# Determination of the strain along [1-100] under uniaxial stress at which Cs3Bi2Br9 (P-3m1) attains a specified density

For Cs3Bi2Br9 (P-3m1), the strain along [1-100] under uniaxial stress is to be found at which the density equals 4.76 g/cm³ within 0.01 g/cm³. Runs are made with PBEsol in VASP. Calculations are available only at the settings 0, +1.5, +3 and +4.5 %.

The initial run is carried out at 0 % and gives 4.80 g/cm³.

A value that is too high has been obtained up to this point. Given that stretching a crystal usually lowers its density, the next run is made at +1.5 %. The result is 4.76 g/cm³.

The result agrees with the target, 4.76 g/cm³, to within the tolerance. The search is therefore stopped.